## Finding the pressure that gives NaLiTa2Ge2O10 (C2) a chosen volume per atom

We want the volume per atom of NaLiTa2Ge2O10 (C2) to equal 11.497 Å³, within 0.040 Å³. The setting we vary is the pressure. Each run is an LDA calculation in SIESTA. Only the following settings can be chosen for a run: 0, 2, 4 and 8 GPa.

The first run is at 0 GPa. It gives 11.969 Å³. The current value is too high. Here the physics helps, since pressure lowers the volume per atom. The next setting is therefore 2 GPa. It gives 11.703 Å³. The last two runs define a straight line. That line hits the target near 3.5 GPa. We run at 4 GPa, the nearest setting, and obtain 11.470 Å³. That is what we wanted. The target of 11.497 Å³ is reached within the tolerance, and the search ends after three runs.